Which of 9 crystals of space group P3m1 has a Young's modulus of 99 GPa, within 3 GPa? We calculate the Young's modulus one candidate at a time with MACE-MPA-0 in MACE.

Earlier calculations give the mean nearest-neighbour distance for every candidate, as the following table shows.

\begin{tabular}{lr}
\hline
candidate & mean nearest-neighbour distance (Å) \\
\hline
Ge7Sn & 2.5012 \\
CaZn2SbAs & 2.7170 \\
Mg8TeSe3S4 & 2.5291 \\
NbCrWN3 & 2.1096 \\
InCuSnBi & 2.8192 \\
MgZn8CdO10 & 2.0110 \\
Hg6TeSe3S2 & 2.6800 \\
InNiAg & 2.7148 \\
Al2GaSbAs2N2 & 2.1214 \\
\hline
\end{tabular}

For crystals of space group P3m1, earlier results link a larger mean nearest-neighbour distance to a lower Young's modulus in most cases, and we pick candidates accordingly. Our first calculation, for Mg8TeSe3S4, yields 44 GPa. Too low, so we pick Ge7Sn, with a smaller mean nearest-neighbour distance of 2.5012 Å, and get 89 GPa. The value falls short, and Al2GaSbAs2N2 (mean nearest-neighbour distance 2.1214 Å, which is smaller) comes next, giving 38 GPa. Contrary to the rule of thumb, the value for Al2GaSbAs2N2 lies further off, so the mean nearest-neighbour distance is not the whole story. We need a higher result, so we take MgZn8CdO10, with a smaller mean nearest-neighbour distance of 2.0110 Å. The calculation gives 99 GPa. MgZn8CdO10 meets the target with 99 GPa, after four runs.